# Reaching a chosen lattice parameter b in NiCu7 (Cmmm) by adjusting pressure

The question here concerns NiCu7 (Cmmm): what pressure brings its lattice parameter b to 7.0988 Å, give or take 0.0100 Å? Calculations with PBE, carried out in SIESTA 5.4.2, provide the answer. The settings available for the runs are limited to 0, 4, 8, 12 and 16 GPa.

We begin at 0 GPa, where the calculation yields 7.1802 Å. The result up to this point is too high. It is known that pressure usually shortens the lattice parameters, so the setting has to be shifted accordingly, and with 8 GPa the calculation gives 7.0543 Å. A linear estimate from the last two runs places the target at roughly 5.2 GPa, so the next run is at the nearest available setting, 4 GPa. It gives 7.0986 Å. The result is close enough to the target value of 7.0988 Å to fall within the tolerance, and the search is complete after three runs.